Calculations with PBEsol in VASP 6.6.1 are used to find at which strain along [010] under uniaxial stress the mean nearest-neighbour distance of MnTe (Cmc2_1) equals 2.657 Å, within 0.001 Å. Calculations are available only at -0.75, 0, +0.75 and +1.5 %.

The search begins at +1.5 %, which gives 2.660 Å. So far the value is too high. It is known that stretching a crystal usually moves its atoms apart, and this points to +0.75 % as the next setting. The calculation there gives 2.658 Å. That is close enough to the target of 2.657 Å, and the search stops here.